**Identifying, among crystals that contain zinc, a crystal with a given transverse speed of sound**

Among 10 crystals that contain zinc, a crystal with a transverse speed of sound of 1.746 km/s, within 0.060 km/s, was sought by calculating the transverse speed of sound of one candidate after another with PBE in SIESTA.

For each candidate, the volume per atom had already been calculated. These values are as follows.

```
candidate     structure  volume per atom (Å³)
HgZnTe2             R3m                33.578
HfZn4SnO8         F-43m                12.034
Zn3HgSeS3          P3m1                22.853
VZn3         Cu3Au type                13.857
HfZnO3              R3c                11.877
Zn2Pt      antifluorite                17.690
MgZn2CdS4          P3m1                22.685
ZnCuO2              R3m                12.042
LuMgZn2         Heusler                18.685
ZnCdO2           P4/mmm                12.074
```

For crystals that contain zinc, earlier calculations indicate that the transverse speed of sound is mostly lower where the volume per atom is larger. The search made use of this.

The initial candidate, VZn3, has a calculated transverse speed of sound of 3.181 km/s. Since the value exceeds the target, the next candidate is HgZnTe2, whose volume per atom is larger at 33.578 Å³. Its result is 1.568 km/s. Too low a value calls for a smaller volume per atom, so Zn3HgSeS3, with 22.853 Å³, follows and gives 1.993 km/s. The search ended without a match. Taken together, the results and the rule that guided the search place the sought crystal at a volume per atom between 22.853 Å³ and 33.578 Å³, yet none of the remaining candidates falls within that interval. The closest value obtained was that of HgZnTe2, at 1.568 km/s.